## Looking among crystals that contain lithium for a given mean nearest-neighbour distance

Question: which of the 12 crystals that contain lithium has a mean nearest-neighbour distance of 1.9784 Å, within 0.0400 Å? I calculate the mean nearest-neighbour distance with vdW-DF-cx in VASP 6.6.1, one candidate at a time. The mean atomic mass of each candidate, known before the search:

| candidate | mean atomic mass (u) |
|---|---|
| Li2PbBiN (P4mm) | 88.81 |
| LiN3 (C2/m) | 12.24 |
| Li2HCl (R-3m) | 12.58 |
| LiSbTe2 (R-3m) | 95.97 |
| Li2Se (antifluorite) | 30.95 |
| LiZn2Au (Heusler) | 83.67 |
| Li2PbBiP (P4mm) | 92.21 |
| LiTaO3 (R3c) | 47.18 |
| LiCrTe2 (P-3m1) | 78.53 |
| LiAg2 (cubic Laves) | 74.23 |
| Li2PbBiSb (P4mm) | 110.36 |
| LiTa2AgO6 (R3) | 57.27 |

Earlier results for crystals that contain lithium show that those with a higher mean atomic mass mostly have a larger mean nearest-neighbour distance. I use this to choose the next candidate. First candidate: Li2PbBiP. Its mean nearest-neighbour distance comes out as 2.6852 Å. Above target, so I go to LiTaO3, with a lower mean atomic mass of 47.18 u, and get 1.9504 Å. This crystal meets the target of 1.9784 Å, and the search is over.